The biaxial strain in the (001) plane is sought at which HfNiGe (half-Heusler) has an in-plane stress of −2.890 GPa within 0.500 GPa. Each run is a PBE calculation in GPAW. Runs can be performed at -2, -1, +1 and +2 % and at no other setting.

First run: +2 %, with 5.046 GPa. With the value too high and given that more stretching needs more tensile stress, the next run uses +1 %. It gives 2.627 GPa. By a straight line through the last two results, the target lies at about −1.3 %. Run at the nearest setting, −1 %: −2.811 GPa. The target −2.890 GPa is met within the tolerance, which ends the search after three runs.